At what strain along [11-20] under uniaxial stress does Cu5AgCl6 (P3m1) reach a volume per atom of 18.59 Å³, within 0.01 Å³? I worked it out with LDA calculations in VASP. My runs are limited to -1.5, -0.75, 0, +0.75 and +1.5 %, with nothing in between.

First I tried 0 %. That gives 18.55 Å³. So far the value is too low. We know that stretching a crystal usually gives it more volume, so the next setting I tried was +1.5 %. It gave 18.60 Å³. That meets the target within the tolerance, after two runs.